**Strain along [010] under uniaxial stress required for a target mean nearest-neighbour distance in AlGaSbP (Pmm2)**

The question is which strain along [010] under uniaxial stress brings the mean nearest-neighbour distance of AlGaSbP (Pmm2) to 2.471 Å, within 0.001 Å. Calculations with TPSS in VASP answer it. Runs are available only at -3.6, -2.4, -1.2 and 0 %.

Starting at 0 %, the calculation gives 2.479 Å.

The last result was too high. Given that stretching a crystal usually moves its atoms apart, -2.4 % is chosen next. It yields 2.464 Å.

From a straight line through the two latest results, the target is expected near -1.3 %. At -1.2 %, the nearest setting available, the result is 2.471 Å.

This meets the target of 2.471 Å within tolerance, so no further runs are needed.